Finding the pressure at which CdS (zinc blende) reaches a given maximum zone-centre phonon frequency without LO shift

The question is at which pressure the maximum zone-centre phonon frequency without LO shift of CdS (zinc blende) reaches 266.04 cm⁻¹, within 4.00 cm⁻¹. I answered it with PBEsol calculations in Quantum ESPRESSO. Runs are possible only at 0, 2, 4 and 8 GPa.

I started at 0 GPa, which gives 232.32 cm⁻¹.

With the first run at the limit of the range giving a value that was too low, every remaining setting lies on one side of it. Next in line was 2 GPa, which gave 246.42 cm⁻¹.

The linear estimate from the last two runs is about 4.8 GPa. The closest setting available is 4 GPa, giving 258.15 cm⁻¹.

The value moved toward the target but did not reach it. At 8 GPa, further along, it is 278.60 cm⁻¹.

There is no setting that meets 266.04 cm⁻¹ within the tolerance. The results for the neighbouring settings 4 GPa and 8 GPa lie on either side of it, and neither is close enough. 4 GPa is the closer one, at 258.15 cm⁻¹. Joining the two results with a straight line gives about 5.5 GPa for the target.